Finding the biaxial strain in the (10-10) plane that gives ZnTe (wurtzite) a wanted volume per atom

We want the volume per atom of ZnTe (wurtzite) to come to 29.5 Å³, within 0.1 Å³, by changing the biaxial strain in the (10-10) plane. Calculations with r2SCAN in the unnamed code show when it does. Only the settings -2.4, -1.2, 0, +1.2 and +2.4 % are available for runs.

At +1.2 %, the first result is 29.0 Å³. Because stretching a crystal usually gives it more volume, a value that is too low points to +2.4 %. That run gives 29.5 Å³. So the answer is +2.4 %, where the result is 29.5 Å³. That took two runs.